I sought the biaxial strain in the (001) plane at which the volume per atom of CuAg2Sn (P2_1/m) reaches 16.838 Å³ within 0.020 Å³, using PBEsol calculations in VASP 6.6.1. Calculations can be carried out only at the following settings: 0, +1, +2 and +3 %.

My first run used 0 % and gave a value of 16.778 Å³. The value obtained so far was too low. Since stretching a crystal usually gives it more volume, I chose +2 % as the next setting, which gave 16.938 Å³. A straight line through the last two runs reaches the target at about +0.8 %. The nearest available setting is +1 %, which gave 16.826 Å³. With this value inside the tolerance, I stopped the search after three runs in total.